This page follows a search among 8 crystals of four elements for a density of 4.91 g/cm³, within 0.20 g/cm³. Each candidate gets its own SevenNet-0+D3(BJ) calculation in SevenNet.

The following table gives the mean atomic mass, known in advance, for each candidate.

| candidate | mean atomic mass (u) |
|---|---|
| ZrHf2SnO8 (I-42m) | 57.9 |
| Ba2ScNbO6 (Fm-3m) | 50.9 |
| SiGeN2O (P2_1) | 28.9 |
| BaCaW2S8 (I-4) | 66.8 |
| Be2SiSnN4 (Aem2) | 27.6 |
| MgTiBi2O6 (R-3) | 58.6 |
| ZnCdP2O6 (R3) | 33.6 |
| NaPH4O5 (P2_1/m) | 12.5 |

Among crystals of four elements, a higher mean atomic mass mostly goes with a higher density, according to earlier results. This guides which candidate we try.

We begin with ZrHf2SnO8 and obtain a density of 8.43 g/cm³. We need a lower result, so we take Be2SiSnN4, with a lower mean atomic mass of 27.6 u. The calculation gives 4.81 g/cm³. That makes this crystal the one we want, and we stop here.